For MoSi2 (I4/mmm), the pressure is varied until the volume per atom comes to 12.6 Å³ within 0.1 Å³. Runs use UPET with PET-OMAD-S. Only the settings 0, 3, 6 and 12 GPa are available for runs.

The search starts at 0 GPa with a result of 13.3 Å³. The value is too high, and pressure lowers the volume per atom. The next setting is therefore 3 GPa, with a result of 13.1 Å³.

Drawing a straight line through the last two runs puts the target at about 10.5 GPa. The run at 12 GPa, nearest to it, gives 12.6 Å³. With this result inside the tolerance, the search for 12.6 Å³ is complete.